The runs below search 13 crystals that contain aluminium for one with an elastic constant C11 of 132.84 GPa, within 10.00 GPa. Candidates are taken in turn, and each is calculated with SevenNet-l3i5 in SevenNet 0.13.0.

The following table lists the candidates together with their mean nearest-neighbour distance, which earlier calculations had already provided.

| candidate | structure | mean nearest-neighbour distance (Å) |
|---|---|---|
| TiAlBi2O6 | R3 | 2.02 |
| ZnAlAu | half-Heusler | 2.64 |
| Al4CuRh | I422 | 2.56 |
| AlNiRhIr | R3m | 2.49 |
| Ta4AlTe8 | F-43m | 2.72 |
| Zr10AlCd6Sn | P-31m | 2.94 |
| Al4AsP3 | P-4m2 | 2.39 |
| SrTiAl2O6 | P4/mmm | 1.97 |
| AlAgTeS | R3m | 2.68 |
| Al6CoRu3 | P3m1 | 2.49 |
| AlAgAu | R3m | 2.66 |
| AlBN2 | R3m | 1.66 |
| ScAlO3 | R-3 | 1.94 |

In earlier results for crystals that contain aluminium, a lower elastic constant C11 mostly appears together with a larger mean nearest-neighbour distance, and the search used this relation to decide which candidates to calculate.

For Zr10AlCd6Sn, the first crystal tried, the result is 120.06 GPa.

That result is too low, so the next candidate is a crystal with a smaller mean nearest-neighbour distance: AlAgTeS, whose mean nearest-neighbour distance is 2.68 Å. It gives 84.94 GPa.

Contrary to the rule of thumb, AlAgTeS took the value further from the target. The mean nearest-neighbour distance evidently does not decide the outcome by itself, and the search goes on. Since the value lies below the target, the search moves to a smaller mean nearest-neighbour distance and takes AlNiRhIr (2.49 Å), which yields 292.07 GPa.

A straight line through the last two results puts the target at a mean nearest-neighbour distance of about 2.64 Å. Of the candidates left, ZnAlAu comes closest, with 2.64 Å, and gives 94.45 GPa.

From a straight line through the previous two points, the target should correspond to a mean nearest-neighbour distance of about 2.61 Å. The candidate nearest to this is Al4CuRh, with 2.56 Å, which gives 139.03 GPa.

This crystal is therefore the one the search was looking for, found after five runs.